We seek the pressure at which Sr2ScS3F (I4mm) has a minimum direct gap of 1.84 eV, to within 0.01 eV, and determine it with PBE calculations in VASP. Only a discrete set of settings can be examined here, namely 0, 1.5, 3 and 4.5 GPa.

Starting at 0 GPa, we find 1.88 eV. A value that is too high at the very edge of the range leaves only one side to search. Of the settings on that side, 3 GPa comes next. It gives 1.78 eV. The last two runs, joined by a straight line, point to roughly 1.2 GPa. At 1.5 GPa, the nearest available setting, the result is 1.83 eV. That is within the tolerance, and the search stops here.